The question was which of 9 crystals that contain boron had a density of 16.6 g/cm³, within 0.2 g/cm³. It was answered by PBE calculations in VASP, one candidate after another. The mean atomic mass was available for all candidates before the search and is shown in the following table.

```
candidate  structure  mean atomic mass (u)
AlIn2B2As         Cm                 58.86
SrPtB2        P4/mmm                 76.08
K2NaBCl6          P1                 32.47
BAs2          P6/mmm                 53.55
W5B           P6/mmm                155.00
BI            P4/nmm                 68.86
B3O4           I-43d                 13.78
B2As3             Cm                 49.28
B2F3            R-3m                 15.72
```

Among crystals that contain boron, a higher mean atomic mass mostly went with a higher density in earlier results, and the search made use of this.

K2NaBCl6 was taken as the first candidate. Its density was 1.9 g/cm³.

The value fell short of the target, so the search moved to a higher mean atomic mass, taking SrPtB2 (76.08 u). It gave 7.8 g/cm³.

From the last two results, a straight line pointed to a mean atomic mass of about 141.13 u. The remaining crystal closest to this was W5B, with 155.00 u. Its result was 16.7 g/cm³.

With this, the crystal matching 16.6 g/cm³ had been found, after three runs.